At which biaxial strain in the (001) plane does the in-plane stress of GaMo3 (Pm-3n) come to 5.06 GPa, within 1.00 GPa? The question was answered with PBE calculations carried out in VASP. Runs are available at -2, -1, +1 and +2 % and at no other settings, which means the setting in question can only be one of these.

Starting at -2 %, the calculation gives -10.60 GPa.

It is known that more stretching needs more tensile stress. With the current value too low, this pointed the search toward +1 %, and the run there gave 4.56 GPa. That is close enough to 5.06 GPa to fall within the tolerance, and no further runs were needed.